Screening films that contain arsenic for a target ionisation energy

Which of these 10 films that contain arsenic has an ionisation energy of 7.917 eV, within 0.020 eV? We calculate the ionisation energy one candidate at a time, using r2SCAN in VASP. From earlier calculations, the mean nearest-neighbour distance of every candidate is known. It is listed below.

```
candidate,crystal structure,film,mean nearest-neighbour distance (Å)
InAs(110),zinc blende,10.8 Å,2.63
GaIn2SbAs2(010),Imm2,12.9 Å,2.56
GaAlAs2(100),Pmn2_1,6.0 Å,2.44
Al3Sb2As(010),Imm2,6.4 Å,2.54
YAsO4(110),I4_1/amd,5.0 Å,1.79
AlAs(110),zinc blende,14.1 Å,2.44
AlGa4As5(11-20),R3m,8.1 Å,2.43
In3AsP2(11-20),P3m1,4.2 Å,2.51
AlGaSbAs(11-20),R3m,4.2 Å,2.45
Ga3AlAs4(11-20),P3m1,6.0 Å,2.43
```

Earlier results for films that contain arsenic show that a larger mean nearest-neighbour distance mostly goes with a lower ionisation energy. This guides the choice.

AlGa4As5(11-20) is calculated first and gives 5.300 eV.

Too low. Next is a crystal with a smaller mean nearest-neighbour distance: YAsO4(110), at 1.79 Å. It gives 7.915 eV.

This crystal fits the target 7.917 eV. The search ends here, after two runs.